## La2AlSi (Amm2): finding the biaxial strain in the (010) plane for a given mean nearest-neighbour distance

The task is to find the biaxial strain in the (010) plane at which La2AlSi (Amm2) has a mean nearest-neighbour distance of 2.850 Å, within 0.003 Å. The runs use r2SCAN in VASP 6.6.1. Runs can be made only at -4.5, -3, -1.5 and 0 %. Settings in between cannot be run.

The search begins at −1.5 %, with a result of 2.873 Å.

Because stretching a crystal usually moves its atoms apart and the current value is too high, the next setting to try is −3 %. This yields 2.849 Å. The tolerance is met. The search stops here.